### Search among crystals of three elements for a wanted longitudinal speed of sound

This search went through 10 crystals of three elements to find one with a longitudinal speed of sound of 5.21 km/s, within 0.10 km/s, with the longitudinal speed of sound obtained for each candidate in turn from r2SCAN calculations in the unnamed code. We started from the volume per atom of the candidates, which earlier calculations had already provided, as given below.

\begin{tabular}{lrr}
\hline
candidate & structure & volume per atom (Å³) \\
\hline
Nb3CN2 & I4/mmm & 11.0 \\
Y3ScCu4 & Im-3m & 19.8 \\
ZrCuN2 & P3m1 & 11.9 \\
BeCu3S4 & P-43m & 16.5 \\
TaAg2Pt2 & Cm & 16.2 \\
GePb4Te5 & R-3m & 33.2 \\
Rb2SeBr6 & Fm-3m & 33.4 \\
Ti2InGe & P6\_3/mmc & 19.4 \\
MgHgTe2 & R3m & 34.6 \\
MnRu5Sn6 & C2/m & 19.7 \\
\hline
\end{tabular}

Among crystals of three elements, earlier results indicated that the longitudinal speed of sound was mostly lower where the volume per atom was larger. The search was guided by this. We started with ZrCuN2, which gave 6.69 km/s. Since the value was too high, the next candidate had a larger volume per atom. This was MnRu5Sn6, with a volume per atom of 19.7 Å³, and it gave 5.04 km/s. A straight line through the last two results put the target at a volume per atom of about 18.9 Å³. Of the candidates left, Ti2InGe came nearest, at 19.4 Å³, and it gave 5.08 km/s. Since the value was too low, the next candidate had a smaller volume per atom. This was BeCu3S4, with a volume per atom of 16.5 Å³, and it gave 5.76 km/s. No crystal was found. The guiding rule, together with the values obtained so far, narrowed the expected volume per atom to the range from 16.5 Å³ to 19.4 Å³, yet no candidate left untried lay within it. The nearest value came from Ti2InGe, which gave 5.08 km/s.